Which of 10 crystals of space group Pmn2_1 has a formation energy of -0.3041 eV/atom, within 0.0200 eV/atom? The formation energy is calculated for one candidate at a time, with PBEsol in SIESTA 5.4.2. The volume per atom of each candidate is known from earlier calculations and is listed below.

\begin{tabular}{lr}
\hline
candidate & volume per atom (Å³) \\
\hline
Ga2InSbAsP & 25.84 \\
Co4SiGe & 10.80 \\
Cu3PS4 & 17.01 \\
Au3PS4 & 20.73 \\
Ag3PS4 & 20.61 \\
Ti2Ni2SiGe & 13.28 \\
NiPdSn2 & 17.91 \\
CoPdSi2 & 13.01 \\
NiPtSiGe & 14.23 \\
TiCo2NiSi2 & 11.79 \\
\hline
\end{tabular}

Among crystals of space group Pmn2_1, a larger volume per atom mostly goes with a higher formation energy, according to earlier results. The search uses this to choose the next candidate. We start with Ga2InSbAsP, which gives -0.1954 eV/atom. This is too high, so a crystal with a smaller volume per atom is tried next: Au3PS4, whose volume per atom is 20.73 Å³. It gives 0.0173 eV/atom. Against expectation, Au3PS4 gives a value further from the target, so the volume per atom is only part of the picture. The search continues. Since the value is too high, we turn to NiPtSiGe, with a smaller volume per atom of 14.23 Å³. The result is -0.4887 eV/atom. Next comes Cu3PS4, whose volume per atom of 17.01 Å³ is closest to the linear estimate of 16.60 Å³. Its result is -0.3136 eV/atom. The result is close enough to -0.3041 eV/atom, so this crystal is the one the search was looking for.